For Ta2O5 (Pbam), the task is to locate the biaxial strain in the (010) plane that gives a volume per atom of 16.94 Å³, with a tolerance of 0.06 Å³. The runs are done with LDA in VASP. The calculations can only be run at the following settings: -1.2, 0, +1.2 and +2.4 %.

The first run, at 0 %, gives 16.66 Å³. Our current result is too low. We know from physics that stretching a crystal usually gives it more volume. This points to +1.2 % as the next setting, and the calculation gives 16.93 Å³. Since this lies within the tolerance, no further runs are needed. In total the search took two runs.